Crystals that contain tellurium: search for a given volume per atom

To find which of 11 crystals that contain tellurium reaches a volume per atom of 35.64 Å³ within 0.50 Å³, we ran PBE calculations in VASP, one candidate at a time. For each candidate, the mean atomic mass was known beforehand:

| candidate | structure | mean atomic mass (u) |
|---|---|---|
| CdHg6Te5Se2 | R3m | 151 |
| Ga2TeS | R-3m | 75 |
| Zn2Cd2TeS3 | P3m1 | 72 |
| Zn3CdTe2S2 | Cmm2 | 78 |
| PbTe | rock salt | 167 |
| Na2TeO | P31m | 47 |
| Sc2Sn2Te5 | Cm | 107 |
| Hf2TeSO10 | Pmc2_1 | 48 |
| Mg4CdTeS4 | R3m | 47 |
| Zn4TeSe2S | P3m1 | 72 |
| Sc2GeTe2Se2 | I-4m2 | 82 |

We used a trend from earlier results for crystals that contain tellurium: those with a higher mean atomic mass mostly have a larger volume per atom. The first candidate was Zn3CdTe2S2, and its volume per atom came out as 26.09 Å³. Too low. The next candidate, CdHg6Te5Se2, had a higher mean atomic mass of 151 u and came out at 35.04 Å³. Joining the last two results by a straight line gave a mean atomic mass of about 156 u. We took PbTe, the nearest remaining candidate at 167 u, and got 35.40 Å³. This was the crystal we were looking for, so the search ended after three runs.